Among 8 crystals that contain boron, one with a c-axis Drude plasma energy of 6.53 eV (tolerance 0.10 eV) is sought. The c-axis Drude plasma energy is calculated candidate by candidate using PBE in GPAW 26.7.0. Previously calculated values of the Fermi velocity are as follows for each candidate.

```
candidate      mean Fermi velocity (×10⁵ m/s)
VB2 (P6/mmm)                              4.8
YB2 (P6/mmm)                              6.0
NbB2 (P6/mmm)                             8.2
TaB2 (P6/mmm)                             8.6
MoB2 (P6/mmm)                             6.3
ScB2 (P6/mmm)                             6.0
TiTaB2 (R-3m)                             6.5
MgB2 (P6/mmm)                             8.4
```

Candidates are picked using a trend seen in earlier results for crystals that contain boron, where a higher Fermi velocity mostly goes with a higher c-axis Drude plasma energy.

MoB2 is tried first and gives 8.67 eV. As the result is too high, the search moves to a lower Fermi velocity, choosing VB2 (4.8 ×10⁵ m/s). This gives 6.53 eV. This is the crystal that matches 6.53 eV, so the search finishes here.